Among 10 crystals of space group I-4m2, one with a minimum direct gap of 3.7 eV, within 0.1 eV, is sought. The minimum direct gap is calculated for one candidate at a time at the SCAN level with VASP 6.6.1. Structural relaxation was performed separately, using PBEsol, before the properties were computed. The following table gives the mean atomic mass of each candidate, which is known in advance.

```
candidate   mean atomic mass (u)
Zn7Se2S5                      55
Sc2GeTe4                      96
ZrHfSi2O8                     38
Pb5SeS4                      124
Ga5SbAs2P2                    68
B3AsN2                        23
Al5SbAs2P2                    47
AlIn2Sb2P                     89
Al2GaN3                       28
B5SbAs2P2                     39
```

Among crystals of space group I-4m2, a smaller minimum direct gap has mostly been found together with a higher mean atomic mass in earlier work. The selection is guided accordingly.

1. AlIn2Sb2P is calculated first and gives 0.5 eV.
2. A lower mean atomic mass is sought next because the value is too low, and Al2GaN3, with a mean atomic mass of 28 u, gives 3.7 eV.

The target of 3.7 eV is thus met by this crystal, and no further candidates were examined.